The task was to determine at which share of Hf replaced by Ta HfZn2 (cubic Laves) has a lattice parameter a of 7.2186 Å to within 0.0030 Å. I answered it with r2SCAN runs in VASP 6.6.1. The available settings are limited to 0, 6.25, 12.5 and 25 %, and I have no runs at any other value.

At 0 %, the first result was 7.2767 Å. Because the first result was too high at the extreme setting, only one side of the range is left to search. I took 6.25 % next and obtained 7.2637 Å. From a straight line through the last two runs I expected the target near 27.9 %. The run at 25 %, the nearest setting, gave 7.2192 Å. The result lies within the tolerance of the target, so no further runs are needed.